For SnO2 (rutile), the goal is a minimum direct gap of 3.011 eV, with a tolerance of 0.020 eV. The setting to vary is the pressure, and each run is a GLLB-SC calculation in GPAW. These calculations start from structures that had already been relaxed with PBEsol. The available runs cover 0, 1.5, 3 and 6 GPa and nothing in between.

The search opens at 6 GPa, where the result is 3.412 eV. An extreme setting was tried first, and the result was too high. The settings on the far side of it do not exist, so the search turns to 1.5 GPa. This run gives 3.123 eV. Treating the change between the last two runs as linear, we expect the target near -0.2 GPa. The run at 0 GPa, the nearest available, gives 3.023 eV. The value meets the target of 3.011 eV within the tolerance. The search is complete after three runs.